# Finding the pressure at which SiS2 (CdI2 type) reaches a set density

The density of SiS2 (CdI2 type) should reach 3.07 g/cm³ within 0.02 g/cm³. The pressure is varied to find the point. Method: rev-vdW-DF2, program: VASP. Calculations can be done for 0, 2, 4 and 8 GPa and for no other settings.

Run 1, at 0 GPa: 2.81 g/cm³. The value so far is too low. It is known that pressure raises the density. So the next setting is 2 GPa. It gives 2.95 g/cm³. A straight line through the last two runs reaches the target at about 3.7 GPa. The nearest available setting is 4 GPa. It gives 3.06 g/cm³. This lies within the tolerance. The search ends.